The task: find, among 9 films with (110) faces that contain nitrogen, a crystal whose density of states near the Fermi level equals 1.025 states/eV per atom to within 0.020 states/eV per atom. PBEsol calculations in the unnamed code handle one candidate at a time.

The table below lists the mean nearest-neighbour distance for each candidate, taken from earlier calculations.

| candidate | crystal structure | film | mean nearest-neighbour distance (Å) |
|---|---|---|---|
| Nb5CN4(110) | I4/m | 19.7 Å | 2.12 |
| InN(110) | rock salt | 11.5 Å | 2.27 |
| Ta2V3CN4(110) | I4/mmm | 6.3 Å | 2.01 |
| TaMoN(110) | P4/nmm | 6.5 Å | 2.12 |
| Zr2CN(110) | P4/mmm | 11.5 Å | 2.23 |
| Y4TaN5(110) | I4 | 21.1 Å | 2.21 |
| TiN(110) | rock salt | 4.5 Å | 2.04 |
| Hf4TiN5(110) | I4/mmm | 4.5 Å | 2.17 |
| TiMoN(110) | I4_1md | 4.4 Å | 1.95 |

Earlier results for films with (110) faces that contain nitrogen show that those with a larger mean nearest-neighbour distance mostly have a lower density of states near the Fermi level. We use this to guide the choice. Hf4TiN5(110) comes first. Its density of states near the Fermi level is 0.477 states/eV per atom. The result falls short of the target. Next comes TiMoN(110), whose mean nearest-neighbour distance is smaller at 1.95 Å, and it yields 1.016 states/eV per atom. With this the target 1.025 states/eV per atom is reached, and this crystal is our answer. The search uses two runs.